**Finding the biaxial strain in the (0001) plane that gives La2Cu2SnPb (P-6m2) a chosen mean nearest-neighbour distance**

For La2Cu2SnPb (P-6m2) we are looking for the biaxial strain in the (0001) plane that gives a mean nearest-neighbour distance of 2.8350 Å, with a tolerance of 0.0030 Å. The calculations use PBEsol in GPAW 26.7.0. Keep in mind that runs are possible only at -1.6, -0.8, 0, +0.8 and +1.6 %, and at no other setting.

We begin at 0 %, which gives 2.8683 Å. Here the physics tells us where to go: stretching a crystal usually moves its atoms apart. Our value is too high, so we step to -0.8 % and get 2.8524 Å. From the last two runs, a linear estimate says about -1.68 %. We go to -1.6 %, as close as we can get, and the result is 2.8364 Å. That is within the tolerance of the target, so the search ends here.